At which pressure does the volume per atom of AlBN2 (P-6m2) come to 11.8 Å³, within 0.1 Å³? Calculations with rVV10 in the unnamed code are used to answer this. Only the following settings can be computed: 0, 2, 4 and 6 GPa.

Starting at 0 GPa, the result is 12.6 Å³. The next run uses 4 GPa and gives 11.4 Å³. It was chosen because the value so far is too high and pressure lowers the volume per atom. The last two runs define a straight line that meets the target at about 2.7 GPa. Running at the nearest available setting, 2 GPa, gives 11.9 Å³. This is within the tolerance, and the search ends here.

For reference, all runs are tabulated below in the order of execution.

| pressure (GPa) | volume per atom (Å³) |
|---|---|
| 0 | 12.6 |
| 4 | 11.4 |
| 2 | 11.9 |